The question is which of 12 crystals of space group P1 reaches a formation energy of -2.4312 eV/atom, within 0.0800 eV/atom. Candidates are calculated one after another using MACE-MPA-0 in MACE 0.3.16. Each candidate and its volume per atom, computed earlier:

\begin{tabular}{lr}
\hline
candidate & volume per atom (Å³) \\
\hline
Na8TeSeO10 & 12.67 \\
Zn3Be3Te4Se2 & 24.17 \\
Ba3GeSnB6O16 & 12.77 \\
Mg2InCuSe4 & 26.24 \\
CuInS2 & 21.93 \\
Al4Ga4SiGe3O20 & 12.11 \\
MgGeSbAs & 28.79 \\
Mg3Zn2CdO6 & 12.91 \\
MgZn3Cd2O6 & 13.78 \\
KLi2AuO2 & 16.02 \\
Na7AgB4O10 & 12.14 \\
Si3SnO8 & 19.24 \\
\hline
\end{tabular}

For crystals of space group P1, earlier calculations found a higher formation energy mostly where the volume per atom is larger. The next candidate is picked on that basis.

CuInS2 is calculated first and gives -0.4639 eV/atom. Since the value is too high, Al4Ga4SiGe3O20 is tried next for its smaller volume per atom of 12.11 Å³. It gives -2.4137 eV/atom. That matches the target of -2.4312 eV/atom within the tolerance. Search done after two runs.